# Search over share of Se replaced by Te for a given lattice parameter a of MgSe (rock salt)

The question addressed here is which share of Se replaced by Te gives MgSe (rock salt) a lattice parameter a of 5.770 Å, to within 0.020 Å. Runs are carried out with HSE06 in the unnamed plane-wave code. It should be borne in mind that the workflow permits runs at 0, 16.7, 66.7, 83.3 and 100 % alone.

The search begins at 83.3 %, where the value is 5.857 Å.

Too high so far. A second run, needed to establish the direction, is made at 16.7 % and returns 5.549 Å.

The last two points, joined by a straight line, meet the target at around 64 %. Taking the nearest available setting, 66.7 %, the result is 5.783 Å.

The target is reached to within tolerance, and the search ends.